We want the pressure that brings the lattice parameter c of Zr5Si2C3 (R-3m) to 48.11 Å, give or take 0.05 Å. Calculations with r2SCAN, run in the unnamed plane-wave code, are used to find it. The set-up allows 0, 3, 6 and 12 GPa only, so any answer has to come from one of these.

First run at 0 GPa: 48.60 Å. 3 GPa was chosen next because pressure usually shortens the lattice parameters and the last value was too high. It comes out at 48.33 Å.

By a linear estimate the target sits at about 5.4 GPa, so the next run is at the nearest available setting, 6 GPa. Result: 48.09 Å. Inside the tolerance, so no further runs are needed. Three runs in all.